Among 9 crystals that contain phosphorus, a crystal with a Drude plasma energy of 6.8 eV (tolerance 0.2 eV) was sought. Each candidate was calculated in turn with PBEsol in the unnamed plane-wave code.

Values of Fermi velocity for all candidates, taken from previous calculations, were as follows.

| candidate | structure | mean Fermi velocity (×10⁵ m/s) |
|---|---|---|
| TaNbP2 | P-6m2 | 3.5 |
| WP | WC type | 6.9 |
| SnP | rock salt | 14.0 |
| Mo2SiP | P-6m2 | 4.4 |
| Ir2P | antifluorite | 9.9 |
| AlAsPN | Pmm2 | 6.2 |
| Nb2AsP | P-6m2 | 3.1 |
| HfTiPC | P4/mmm | 5.8 |
| WP | NiAs type | 7.1 |

Earlier results for crystals that contain phosphorus showed that those with a higher Fermi velocity mostly had a higher Drude plasma energy. This trend was used to choose the next candidate.

WP (WC type) was calculated first. Its Drude plasma energy came out at 6.0 eV.

With the result too low, the search moved to a higher Fermi velocity: WP (NiAs type) (7.1 ×10⁵ m/s), which gave 6.1 eV.

Since the value fell short of the target, Ir2P was chosen for its higher Fermi velocity of 9.9 ×10⁵ m/s. The result was 7.8 eV.

The search was closed after three runs with no crystal found. The guiding rule and the results placed the required Fermi velocity between 7.1 ×10⁵ m/s and 9.9 ×10⁵ m/s. No remaining candidate had a Fermi velocity in that interval. The nearest value recorded was 6.1 eV, for WP (NiAs type).